At which share of Ga replaced by Al does the mean nearest-neighbour distance of Ga4AsP3 (Cm) reach 2.3692 Å, within 0.0007 Å? This is determined by calculations with r2SCAN in the unnamed plane-wave code. No settings other than 0, 25, 50, 75 and 100 % were considered in the calculations.

First, a run at 100 % is performed, giving 2.3796 Å. A value that was too high was obtained in the first run, which used one of the two extreme settings. The remaining candidates all lay on one side, and 75 % was taken next. The result was 2.3771 Å. The last step did not go far enough, although in the right direction. The next run is made at 50 %, yielding 2.3742 Å.

A linear estimate through the last two results gives about 7 %. The closest available setting, 0 %, is used next and yields 2.3678 Å. Since the target falls between the results at 0 % and 50 %, the next run is made at 25 %, between the two. It yields 2.3712 Å. The closest result, 2.3678 Å, was obtained with 0 %, but it lies outside the tolerance, as does the result for the other neighbouring setting. Of the two settings, 0 % and 25 %, neither reaches 2.3692 Å, which lies between their results. Linear interpolation gives about 10 %.